We search 11 films with (010) faces for a minimum direct gap of 2.02 eV, within 0.10 eV, and calculate the minimum direct gap for one candidate at a time with PBEsol in GPAW. The following table shows the mean nearest-neighbour distance of the candidates, which earlier calculations provide.

| candidate | crystal structure | film | mean nearest-neighbour distance (Å) |
|---|---|---|---|
| GaAgAsBr(010) | Cc | 8.3 Å | 2.47 |
| YVPb2O6(010) | Amm2 | 12.4 Å | 1.97 |
| PdSeS(010) | P2_12_12_1 | 8.6 Å | 2.26 |
| CdHg2Te3(010) | Imm2 | 20.7 Å | 2.79 |
| Ta2O5(010) | Pmmn | 6.5 Å | 1.93 |
| Ge2PNO(010) | Cc | 12.4 Å | 1.90 |
| TaAlO4(010) | C2/c | 10.0 Å | 1.85 |
| Bi3SbTe3S3(010) | Cm | 6.3 Å | 2.65 |
| ZnCdSe2(010) | Cm | 8.3 Å | 2.45 |
| Zn2SeS(010) | Cm | 5.8 Å | 2.31 |
| AlGaS3(010) | Cm | 7.2 Å | 2.27 |

Earlier results show a trend for films with (010) faces. When their mean nearest-neighbour distance is larger, their minimum direct gap is mostly smaller, so I let this guide the choice. The search opens with GaAgAsBr(010), which gives 1.12 eV. Because the result is too low, we move to a smaller mean nearest-neighbour distance and choose PdSeS(010) (2.26 Å). Its result is 0.37 eV. The rule of thumb fails for PdSeS(010), whose result lies further from the target. Clearly the mean nearest-neighbour distance does not tell the whole story, and the search goes on. With the result below the target, we turn to a smaller mean nearest-neighbour distance. The candidate TaAlO4(010) has a mean nearest-neighbour distance of 1.85 Å and gives 3.21 eV. A straight line through the last two results places the target at a mean nearest-neighbour distance of about 2.02 Å. Of the remaining candidates, YVPb2O6(010) comes closest (1.97 Å), and it gives 2.08 eV. The result for YVPb2O6(010), 2.08 eV, meets the target, and we stop after four runs.